# Search for a target minimum direct gap among crystals that contain gallium

Among 13 crystals that contain gallium, the one with a minimum direct gap of 0.20 eV, within 0.05 eV, is sought. Candidates are calculated one after another with PBE, using the unnamed plane-wave code.

For each candidate, the volume per atom has been determined in earlier calculations:

| candidate | structure | volume per atom (Å³) |
|---|---|---|
| GaIn2BN4 | Pm | 12.4 |
| Al2Ga3InN6 | P-4m2 | 12.0 |
| ScGaN2 | C2 | 10.7 |
| Sc2GaBN4 | Pm | 11.8 |
| LaGaB2O6 | R3 | 12.0 |
| YGa2InN4 | Cm | 12.3 |
| Ga2S3 | R-3c | 18.7 |
| Ga4InP5 | R3m | 22.0 |
| GaInB2N4 | P3m1 | 9.7 |
| GaAs | wurtzite | 23.7 |
| YSc2Ga3N6 | Cm | 11.7 |
| Ga4P3N | P-4m2 | 18.3 |
| AlGa3In2N6 | P3m1 | 13.0 |

Earlier results for crystals that contain gallium show that a larger volume per atom mostly goes with a smaller minimum direct gap. This tendency guided the choice of candidates.

The first calculation, for AlGa3In2N6, yields a minimum direct gap of 0.49 eV. To lower the result, a candidate with a larger volume per atom is selected: Ga4P3N (18.3 Å³), giving 0.51 eV. The calculation for Ga4P3N moved the result away from the target, in contradiction to the rule of thumb. The volume per atom alone does not decide the outcome, and further candidates are calculated. Since the result is too high, Ga2S3 is chosen next for its larger volume per atom of 18.7 Å³. Its calculated value is 0.48 eV. The result lies above the target, so Ga4InP5, whose volume per atom is larger at 22.0 Å³, is calculated next. It yields 0.95 eV. The result for Ga4InP5 moved away from the target, contrary to the rule of thumb, so the volume per atom does not alone determine the outcome. The search continues. Since the result is too high, GaAs is chosen next for its larger volume per atom of 23.7 Å³. Its calculated value is 0.17 eV. As the result lies within the tolerance, the search ended with this crystal.